So we have 10 crystals of three elements to pick from. Target minimum direct gap: 1.0 eV, tolerance 0.2 eV. Calculations are r2SCAN in VASP, one crystal at a time. One thing to know: the crystal structures came from an earlier relaxation with PBE.

Here's the mean atomic mass of each candidate. That part is known already.

```
candidate  structure  mean atomic mass (u)
Al2InP3         P3m1                    44
Y3AlO6            R3                    39
CsNbO3          Amm2                    55
MgSiN2          P3m1                    20
YCrO3           R-3c                    38
Ge2Se3S           C2                    69
AlPO4         P6_3mc                    20
TlAgTe          Pnma                   147
Na5LiF6        P-3m1                    20
La3YO6            Pm                    60
```

Earlier results for crystals of three elements show a pattern. Those with a higher mean atomic mass mostly have a smaller minimum direct gap. We use that to pick the next candidate.

Start with La3YO6. It comes out at 4.4 eV.

That's above the target. We go for a higher mean atomic mass: TlAgTe, with 147 u. Result: 1.0 eV.

That is close enough to 1.0 eV. We are done after two runs.